### Searching films that contain palladium for the desired surface energy

Among 15 films that contain palladium, the one with a surface energy of 1.067 J/m², within 0.030 J/m², was sought by calculating one candidate after another with EAM in LAMMPS.

Earlier calculations give the mean nearest-neighbour distance of every candidate, and these values are collected in the following table.

\begin{tabular}{lrrr}
\hline
candidate & crystal structure & film & mean nearest-neighbour distance (Å) \\
\hline
FeCoPd(100) & I4mm & 5.6 Å & 2.4863 \\
Cu3Pd2(10-11) & R-3m & 4.7 Å & 2.4729 \\
Ag2Pd(100) & C2/m & 6.9 Å & 2.7625 \\
Fe3NiPdPt(010) & Amm2 & 3.7 Å & 2.5347 \\
AgAu2Pd(11-20) & P-6m2 & 4.3 Å & 2.6701 \\
Fe3Pd(111) & Cu3Au type & 8.6 Å & 2.5738 \\
CoNiPd2(110) & Pmm2 & 6.4 Å & 2.5457 \\
FeNi2Pd(100) & I4/mmm & 7.3 Å & 2.5344 \\
Pd3Pt2(110) & Immm & 9.1 Å & 2.6601 \\
CoNiPd(110) & I4mm & 5.5 Å & 2.5005 \\
TaPd8(100) & I4/mmm & 16.5 Å & 2.7307 \\
Ni4PdPt2(11-20) & R3m & 6.6 Å & 2.5125 \\
Pd2Pt(001) & I4/mmm & 11.9 Å & 2.7329 \\
Ni3Pd2(100) & C2/m & 3.7 Å & 2.5186 \\
FeCo2Pd(110) & P4mm & 7.5 Å & 2.4763 \\
\hline
\end{tabular}

The choice of candidates was guided by a trend seen earlier for films that contain palladium: where the mean nearest-neighbour distance is larger, the surface energy is mostly lower. The search begins with FeCoPd(100), which gives a surface energy of 1.786 J/m². Since the result lies above the target, the next candidate has a larger mean nearest-neighbour distance. It is Ag2Pd(100), at 2.7625 Å, and it gives 1.070 J/m². This is the crystal the search was looking for, so no further candidates were examined.